To find the biaxial strain in the (0001) plane that gives LiTa2AgO6 (R32) a density of 7.806 g/cm³ (within 0.020 g/cm³), I ran UPET 0.3.1 with PET-OMat-S at several settings. We can only run it at -1.5, 0, +1.5 and +3 %.

I began with a run at 0 %. It came out at 8.082 g/cm³. We are too high at this point. It is known that stretching a crystal usually lowers its density. That points to +1.5 %, which gives 7.947 g/cm³. Drawing a straight line through the last two points gives about +3.1 %. The closest I could run was +3 %, which gave 7.811 g/cm³. This lies within the tolerance of the target. The search took three runs.